The question here is which of 8 crystals that contain gallium has a minimum direct gap of 6.1 eV to within 0.1 eV. We calculate the minimum direct gap candidate by candidate with G0W0@r2SCAN, using VASP. The geometries used throughout were relaxed beforehand with r2SCAN, a different method from the one used for the properties. The mean atomic mass is already known for every candidate and is listed below.

```
candidate   structure  mean atomic mass (u)
GaIn2AsP2          Cm                    73
GaAlAs2          P3m1                    62
GaInCdO4          R3m                    52
AlGa2P3         I-4m2                    43
Ga6SbAsP4        C222                    62
LiGaO2       I4_1/amd                    27
Al2Ga3P5         Imm2                    42
AlGa4In3P8         Pm                    56
```

In earlier results for crystals that contain gallium, candidates with a higher mean atomic mass mostly had a smaller minimum direct gap, so we let the mean atomic mass steer the search.

We begin with AlGa4In3P8, whose minimum direct gap comes out at 1.8 eV. This is too low, so we turn to a crystal with a lower mean atomic mass: LiGaO2, whose mean atomic mass is 27 u. It gives 6.1 eV. That result lies within the tolerance, which makes this crystal the one sought. The search took two runs in total.